**Finding the strain along [001] under uniaxial stress at which AlGaInSb3 (Cm) reaches a target density**

The question addressed here is which strain along [001] under uniaxial stress brings the density of AlGaInSb3 (Cm) to 5.168 g/cm³, to within 0.005 g/cm³, and it is answered by a series of PBEsol calculations with the unnamed code. The setup permits computations at -3, -1.5, 0, +1.5 and +3 %, and no further settings are included in the series.

The first run, at -1.5 %, gives 5.237 g/cm³. As the current result is too high and stretching a crystal usually lowers its density, the search continues on the side this indicates, with 0 %. That run gives 5.212 g/cm³.

A linear estimate based on the two latest runs puts the target near +2.6 %. Running at +3 %, the nearest available setting, we obtain 5.158 g/cm³. The results at 0 % and +3 % lie on opposite sides of the target. We therefore try +1.5 %, in between, and obtain 5.185 g/cm³. No setting reaches the target of 5.168 g/cm³ within the tolerance. The results for the neighbouring settings +1.5 % and +3 % lie on either side of it, and +3 %, with 5.158 g/cm³, is the closer one. A straight line through both results crosses the target at approximately +2.4 %.